This search determines the pressure that brings the minimum direct gap of AlGa2B3N6 (Amm2) to 2.227 eV, within 0.006 eV. Calculations use PBE+D3(BJ) and are performed in VASP 6.6.1. Runs are available only at the following settings: 0, 1.5, 3 and 6 GPa.

The first run is made at 0 GPa and gives 2.184 eV. Run 1 was made at an extreme setting, and its result was too low. The search therefore continues on one side only, with 1.5 GPa. Result: 2.224 eV. This meets the target within the tolerance, which concludes the search.